# Share of In replaced by Al at which GaInP2 (Cm) attains the wanted effective hole mass

Sought is the share of In replaced by Al at which GaInP2 (Cm) has an effective hole mass of 0.276 mₑ, within 0.006 mₑ. Calculations with PBE in CP2K are used. Prior to these calculations, the structures had been relaxed with r2SCAN. Only 0, 33.3, 66.7 and 100 % are supported as settings for new runs.

At 0 %, a value of 0.171 mₑ is obtained. A result below the target was obtained at the very first setting, which lay at one end of the range. Only one direction was therefore left open, and 33.3 % was run next, giving 0.219 mₑ.

From a straight line through the last two results, the target is expected at about 73 %. The run at 66.7 %, the nearest possible, gives 0.273 mₑ. With this, 0.276 mₑ is matched within the tolerance after three runs, and the search is closed.